**Tuning the volume per atom of AlCu (P-1) through the strain along [001] under uniaxial stress**

This section searches for the strain along [001] under uniaxial stress at which AlCu (P-1) has a volume per atom of 14.03 Å³, within 0.01 Å³. The runs use PBE in VASP. No values are stored for settings other than -2, -1, 0, +1 and +2 %.

The search opens with a run at 0 %, which gives 14.14 Å³. The value so far is too high. Since stretching a crystal usually gives it more volume, the next run uses −2 %, which gives 14.01 Å³. The target lies between the results at −2 % and 0 %, so the next run is at −1 %, between the two. It gives 14.07 Å³. The search ends without a match. Results for the neighbouring settings −2 % and −1 % enclose the target of 14.03 Å³, yet both fall outside the tolerance. Of the two, −2 % comes closest, at 14.01 Å³. Linear interpolation places the target at about −1.7 %.